Which of 8 crystals of two elements has a density of 5.79 g/cm³, within 0.30 g/cm³? Candidates are calculated one by one, using PBE+D4 in VASP. Known values of mean atomic mass for the candidates are as follows.

```
candidate    structure  mean atomic mass (u)
GaN           wurtzite                 41.87
AuW        zinc blende                190.41
TlBr         CsCl type                142.14
SnS               Pnma                 75.38
BAs        zinc blende                 42.87
TaN             P6/mmm                 97.48
As2Se         I4_1/amd                 76.27
AlFe         CsCl type                 41.41
```

Among crystals of two elements, a higher mean atomic mass has generally gone with a higher density in earlier results, and the search is steered accordingly. We began with TaN, which gives 14.05 g/cm³. The value exceeds the target. We therefore moved to AlFe, whose mean atomic mass is lower at 41.41 u, and obtained 5.97 g/cm³. That matches the target of 5.79 g/cm³, so this is the crystal being looked for.